Among 12 crystals of space group Aem2, the search looks for one with a Young's modulus of 51.80 GPa (within 1.00 GPa). Each candidate is calculated separately with PET-OMat-S in UPET.

Listed below is the mean nearest-neighbour distance for each candidate, known from calculations carried out earlier.

```
candidate,mean nearest-neighbour distance (Å)
Ag2HgGeTe3Se,2.6437
CdCu2SiS4,2.2389
In2CuAgSe4,2.5028
TiZnCu2Se2S2,2.3153
BeCu2SnSe4,2.3340
GaCuSiSe4,2.3391
ZnIn2S4,2.4247
LiGaTeS,2.4452
Zn2GeSnAs4,2.4840
GaInAg2Te4,2.7264
MgGePb2N4,2.0299
ZrZnCu2Se4,2.4345
```

Among crystals of space group Aem2, earlier results suggest that the Young's modulus mostly falls as the mean nearest-neighbour distance rises. The search uses this to choose the next candidate.

The first candidate is CdCu2SiS4, and its Young's modulus comes out as 60.68 GPa. The last result is too high, so a crystal with a larger mean nearest-neighbour distance is next: BeCu2SnSe4, whose mean nearest-neighbour distance is 2.3340 Å. It gives 58.85 GPa. Drawing a straight line through the last two points gives a mean nearest-neighbour distance of roughly 2.7004 Å for the target, and the nearest remaining candidate, GaInAg2Te4 (2.7264 Å), yields 34.06 GPa. A linear estimate from the last two results places the target near a mean nearest-neighbour distance of 2.4456 Å. The closest remaining candidate is LiGaTeS, at 2.4452 Å. It gives 42.95 GPa. That is below the target. The next candidate therefore has a smaller mean nearest-neighbour distance: GaCuSiSe4, at 2.3391 Å, which gives 52.11 GPa. The search stops here, since this crystal is the one that was looked for.